# Zr4TeO7 (Pmm2) and its uniaxial stress: a scan of strain along [010] under uniaxial stress

This entry records a search for the strain along [010] under uniaxial stress that brings the uniaxial stress of Zr4TeO7 (Pmm2) to 2.04 GPa, with a tolerance of 0.40 GPa. Each run uses PBEsol in the unnamed plane-wave code. Results can only be obtained for -2.4, -1.2, +1.2 and +2.4 %.

The first run, at +2.4 %, gives 3.12 GPa. At this stage the result is too high. It is known that more stretching needs more tensile stress, so the search moved to −1.2 %, which gave −2.16 GPa. The last two runs, joined by a straight line, reach the target at approximately +1.7 %. The next run is therefore at +1.2 %, which gives 1.95 GPa. This lies within the tolerance, so the search ends here.